The goal was to identify which of 12 films with (11-20) faces that contain arsenic has an ionisation energy of 5.299 eV to within 0.030 eV. For this purpose, the ionisation energy was calculated with PBEsol in GPAW, one candidate after another.

Earlier calculations provide the band gap for each candidate, and these values are collected in the following table.

| candidate | crystal structure | film | band gap (eV) |
|---|---|---|---|
| Al2SbAs(11-20) | P3m1 | 10.4 Å | 1.022 |
| GaBAs2(11-20) | R3m | 7.4 Å | 0.603 |
| AlGaInAs3(11-20) | P3m1 | 10.3 Å | 0.758 |
| Al2Ga2InAs5(11-20) | R3m | 6.1 Å | 0.238 |
| AlGaSbAs(11-20) | P3m1 | 8.3 Å | 1.006 |
| AlInAs2(11-20) | P3m1 | 4.1 Å | 1.856 |
| Cd2AsI(11-20) | R3m | 6.7 Å | 1.432 |
| In2BAs3(11-20) | P3m1 | 4.0 Å | 1.421 |
| BeGeAs2(11-20) | R3m | 7.6 Å | 0.205 |
| Tl3AsSe3(11-20) | R3m | 9.8 Å | 1.028 |
| GaInAs2(11-20) | P3m1 | 4.1 Å | 1.696 |
| In3Sb2As(11-20) | P3m1 | 9.0 Å | 0.735 |

Among films with (11-20) faces that contain arsenic, earlier results indicate that a larger band gap is mostly accompanied by a higher ionisation energy. This relation was used to select the next candidate.

The initial calculation, for Al2Ga2InAs5(11-20), gives 5.148 eV. The value falls short of the target, and we therefore selected GaBAs2(11-20), whose band gap of 0.603 eV is larger. Its calculation gives 5.043 eV. Contrary to the rule of thumb, the result for GaBAs2(11-20) moved away from the target, indicating that the band gap is not the sole factor, and the search continued with the remaining candidates. As the value lies below the target, the search continued with Tl3AsSe3(11-20), which has a larger band gap of 1.028 eV and gives 4.661 eV. The value for Tl3AsSe3(11-20) departs further from the target, against the expected trend, so the band gap evidently does not determine the outcome on its own. We nevertheless continued the search. As the value lies below the target, the search continued with AlInAs2(11-20), which has a larger band gap of 1.856 eV and gives 5.558 eV. A straight line through the last two results puts the target at a band gap of about 1.617 eV. Of those left, GaInAs2(11-20) comes nearest (1.696 eV), and it gives 5.444 eV. A straight line through the last two results puts the target at a band gap of about 1.492 eV. Of the candidates left, Cd2AsI(11-20) comes nearest, with 1.432 eV. It gives 5.311 eV. With agreement within the tolerance, this crystal is the one sought, found after six runs.